The question is which of 11 crystals that contain oxygen has a density of states near the Fermi level of 0.28 states/eV per atom, within 0.02 states/eV per atom. The density of states near the Fermi level is calculated for one candidate at a time with vdW-DF in SIESTA 5.4.2. These calculations start from structures relaxed with r2SCAN. The candidates and their known mean atomic masses are listed below.

```
candidate	structure	mean atomic mass (u)
V2O3	R-3c	29.98
Cd4Bi2O	I4/mmm	126.23
SrCu2O3	Cmmm	43.78
Zn4Bi2O	I4/mmm	99.35
VO2	rutile	27.65
GaInAu2O4	C2/m	80.31
IrO2	rutile	74.74
Pb4Bi2O	I4/mmm	180.39
Fe2O3	R-3c	31.94
RuO2	rutile	44.36
VNiO3	Cmcm	31.53
```

Among crystals that contain oxygen, a higher mean atomic mass mostly goes with a lower density of states near the Fermi level. This rule comes from earlier results. It is used to pick the next candidate. The search starts with VO2. The result is 0.50 states/eV per atom. The target is lower. Hence IrO2 is tried, whose mean atomic mass is higher at 74.74 u. Its value is 0.50 states/eV per atom. This is above the target. The next candidate should have a higher mean atomic mass. The choice is Zn4Bi2O (99.35 u), which gives 0.29 states/eV per atom. This is the crystal sought. The search stops after three runs.